At which pressure does ZrTa2N3 (C2/m) attain a density of 12.44 g/cm³, within 0.02 g/cm³? PBE calculations in VASP address this. We considered exclusively the values 0, 2.5, 5 and 10 GPa.

Starting from 0 GPa, the result is 12.24 g/cm³.

Physical reasoning sets the next step: pressure raises the density. As the value is too low, the search continues at 2.5 GPa and obtains 12.35 g/cm³.

Following a straight line through the latest pair of runs points to roughly 4.5 GPa. The calculation at 5 GPa returns 12.44 g/cm³.

Agreement with the target of 12.44 g/cm³ is within the tolerance, which concludes the search after three runs.